SrS (rock salt): finding the share of S replaced by Se for a given longitudinal speed of sound

Find the share of S replaced by Se that brings the longitudinal speed of sound of SrS (rock salt) to 5.2 km/s within 0.1 km/s. Calculations use PBEsol in VASP 6.6.1. We may carry out runs at 0, 25, 50, 75 and 100 % and at no intermediate or additional settings.

At 50 % the result is 4.7 km/s.

The result is too low. To find the direction a second run is needed: at 0 % it gives 5.2 km/s. That is close enough to the target, so we stop here.